Search over pressure for a chosen change in volume per atom of KNaZn2F6 (Fm-3m)

This search looks for the pressure that brings the change in volume per atom of KNaZn2F6 (Fm-3m) to −9.9 %, to within 0.4 %, using PBE calculations in CP2K. The workflow accepts 3, 6, 9 and 12 GPa as settings and no others.

The search starts at 6 GPa, where the result is −6.9 %. Too high, but a single run cannot show which way to move. The second run, at 9 GPa, yields −9.6 %. This value is close enough to the target, and the search stops here.